For Al4CO4 (Cmc2_1), we want a mean nearest-neighbour distance of 1.881 Å (within 0.004 Å) and ask which share of Al replaced by Ga gives it. Calculations with PBEsol in VASP 6.6.1 were used to find out. The calculations could be done at 0, 37.5, 50, 87.5 and 100 % only.

We started at 87.5 % and got 1.862 Å. This is lower than we want, and we need a second point to see which way to go. At 50 % we get 1.825 Å. That step made things worse, so we turned around and ran 100 %, which gives 1.879 Å. This meets the target of 1.881 Å within the tolerance, which ends the search.